Problem: find the biaxial strain in the (0001) plane for which the volume per atom of NbMoN2 (P6_3/mmc) equals 10.236 Å³ within a tolerance of 0.050 Å³. Calculations use PBE in VASP. Consider only -3, -1.5, 0, +1.5 and +3 %, since runs at any other setting are not possible here.

We begin at -3 % and obtain 9.987 Å³.

With the value too low, the next setting is chosen on the side indicated by the fact that stretching a crystal usually gives it more volume. This is 0 %, and the result is 10.465 Å³.

Drawing a straight line through the last two results puts the target near -1.4 %. The closest setting available is -1.5 %. It gives 10.221 Å³.

This lies within the tolerance, and the search ends.